Which of 13 crystals of space group C2 has an effective electron mass of 0.790 mₑ, within 0.040 mₑ? To answer this, candidates are calculated one after another using PBEsol in VASP 6.6.1. The candidates and their minimum direct gap, as obtained in earlier calculations, are tabulated below.

```
candidate     minimum direct gap (eV)
HfSi3Ge2N8                       1.97
Sc4N3F3                          2.12
YSc2Ga3N6                        1.72
Al2GaIn2Sb5                      0.43
RbCuH2O2                         2.37
Ge2CO6                           3.76
CdSi2PbO7                        1.55
Zr2SiGeO8                        4.81
Al2Ga4SbAs4P                     0.57
ZrSi3O8                          5.26
TaNb3Ga4O16                      3.27
Zn4SiSn3P8                       1.15
Mg3Zn3Al4N8                      2.10
```

The choice is guided by earlier results for crystals of space group C2, in which a larger minimum direct gap usually accompanies a larger effective electron mass.

1. First to be calculated is Ge2CO6, with an effective electron mass of 0.516 mₑ.
2. The result lies below the target. The next choice, Zr2SiGeO8, has a larger minimum direct gap of 4.81 eV and gives 0.765 mₑ.

This crystal is therefore the one being looked for.